**Search over strain along [11-20] under uniaxial stress for a target minimum direct gap of RbAlSiO4 (P6_3)**

Calculations with PBE, performed in GPAW, were used to establish at which strain along [11-20] under uniaxial stress the minimum direct gap of RbAlSiO4 (P6_3) came to 4.61 eV within a tolerance of 0.01 eV. The calculations were restricted to -3, -1.5, 0, +1.5 and +3 %, and no other settings were available.

The initial setting was +3 %, for which 4.47 eV was obtained.

Because the opening run sat at an extreme of the range and its result fell short of the target, the search continued from the one side left open. Setting +1.5 % was tried next and yielded 4.55 eV.

A linear estimate from the last two runs placed the target near +0.4 %. The run was made at the closest available setting, 0 %, and gave 4.61 eV.

This value satisfied the tolerance set for the target, and the search finished after three runs in total.